Which of these 14 crystals that contain phosphorus has a minimum optical phonon frequency of 164.26 cm⁻¹, within 7.00 cm⁻¹? Each candidate is calculated in turn, with revPBE in SIESTA.

Each candidate has a known mean nearest-neighbour distance from earlier work. The values are these:

```
candidate       mean nearest-neighbour distance (Å)
Al2PN (P-4m2)                                  2.09
InP (wurtzite)                                 2.61
SrHfP2 (R-3m)                                  2.78
MoP (WC type)                                  2.47
MgSnP2 (P3m1)                                  2.54
Ta2NbP3 (P-6)                                  2.45
Al3P2N (P3m1)                                  2.16
InBP2 (P-4m2)                                  2.21
TaNbP2 (Imm2)                                  2.55
K3P (P6_3/mmc)                                 3.36
GaBP2 (P-4m2)                                  2.14
Al2PN (R3m)                                    2.05
AlBP2 (P-4m2)                                  2.14
InAgPCl (P3m1)                                 2.54
```

Earlier results for crystals that contain phosphorus show a trend. Those with a larger mean nearest-neighbour distance mostly have a lower minimum optical phonon frequency. This guides the choice. First candidate: Al2PN (P-4m2), giving 207.62 cm⁻¹. The last result is too high. So a crystal with a larger mean nearest-neighbour distance is next: InBP2, with 2.21 Å. It gives 117.58 cm⁻¹. The value falls short. The choice moves to a smaller mean nearest-neighbour distance: GaBP2, at 2.14 Å. It gives 164.94 cm⁻¹. This crystal matches the target 164.26 cm⁻¹. The search stops after three runs.